This section looks for the biaxial strain in the (0001) plane that gives Sn3Te2Se (P-3m1) a mean nearest-neighbour distance of 3.0753 Å, within 0.0020 Å. All runs use PBEsol in VASP. Calculations are available only at -1.2, 0, +1.2 and +2.4 %.

The search starts at 0 %. The result is 3.0647 Å. A result that is too low calls for a change of setting. The change is chosen because stretching a crystal usually moves its atoms apart. +1.2 % is taken next. It yields 3.0762 Å. The target of 3.0753 Å is reached within the tolerance. The search ends after two runs. The runs interpolate to about +1.11 % for a value of exactly 3.0753 Å.